Finding the right biaxial strain in the (001) plane for a target volume per atom in Ba2MnCdO4 (P4/mmm)

Using PBEsol in Quantum ESPRESSO, I looked for the biaxial strain in the (001) plane at which the volume per atom of Ba2MnCdO4 (P4/mmm) equals 16.81 Å³ to within 0.05 Å³. I could only run the calculations at -2.4, -1.2, 0, +1.2 and +2.4 %, so the answer has to come from those settings.

At 0 %, the result is 17.00 Å³. So far the value was too high. It is well established that stretching a crystal usually gives it more volume, so the next setting to try was -1.2 %, and it gave 16.79 Å³. That is close enough to the target of 16.81 Å³, so the search ends after two runs. If I interpolate between my runs, the value should be exactly 16.81 Å³ near -1.09 %.